Target for ZnSn4Se5 (I4/mmm): lattice parameter c of 28.43 Å, tolerance 0.04 Å. The setting varied is pressure. Calculations use PBEsol in VASP. We can compute at 0, 1.5, 3 and 6 GPa, and at no setting in between.

The starting run, at 0 GPa, yields 28.95 Å.

As pressure usually shortens the lattice parameters, a value that is too high calls for a step toward 3 GPa. That run gives 28.44 Å. This is within tolerance of the target, so the search ends.